**A target Fermi velocity among crystals of the Cu3Au type**

Using LDA in GPAW 26.7.0, we calculate the Fermi velocity of 11 crystals of the Cu3Au type one at a time until one reaches 3.6 ×10⁵ m/s, within 0.1 ×10⁵ m/s. The calculations use crystal structures that had already been relaxed with another method, PBE. Each candidate's mean atomic mass is known already. These values are listed below.

```json
[
  {"candidate": "NbRu3", "mean atomic mass (u)": 99},
  {"candidate": "Ti3Sn", "mean atomic mass (u)": 66},
  {"candidate": "ScPd3", "mean atomic mass (u)": 91},
  {"candidate": "Ni3Pt", "mean atomic mass (u)": 93},
  {"candidate": "FePt3", "mean atomic mass (u)": 160},
  {"candidate": "MnPt3", "mean atomic mass (u)": 160},
  {"candidate": "NbIr3", "mean atomic mass (u)": 167},
  {"candidate": "NbCo3", "mean atomic mass (u)": 67},
  {"candidate": "ScPt3", "mean atomic mass (u)": 158},
  {"candidate": "FeCo3", "mean atomic mass (u)": 58},
  {"candidate": "MnPd3", "mean atomic mass (u)": 94}
]
```

Among crystals of the Cu3Au type, a higher mean atomic mass has mostly gone together with a higher Fermi velocity in earlier results. This trend, which we apply only within crystals of the Cu3Au type, guides our choice.

The search starts with NbIr3, for which the result is 5.9 ×10⁵ m/s.

The value is too high. A lower mean atomic mass should help, so we take ScPd3, whose mean atomic mass is 91 u, and obtain 3.6 ×10⁵ m/s.

This is the crystal we were looking for, so the search ends here after two runs.